The question here concerns Zn2Sn2SbAs3 (C2): for what share of As replaced by P is its lattice parameter a equal to 5.877 Å, within 0.008 Å? I address it with r2SCAN, as implemented in VASP 6.6.1. The available data are limited to the settings 0, 33.3, 66.7, 83.3 and 100 %.

The run at 0 %, with which I began, gives 5.982 Å. I began at one end of the range of settings, and the result there was too high. All remaining candidates lie on the opposite side, so the second run uses 33.3 %. It gives 5.937 Å.

From the last two runs, a linear estimate puts the target at roughly 78 %. At 83.3 %, the nearest available setting, the result is 5.844 Å. A linear estimate from the last two results places the target near 66 %. I therefore ran at 66.7 %, the closest setting available, which gives 5.875 Å. With this result inside the tolerance, no further runs are needed. The search took four runs.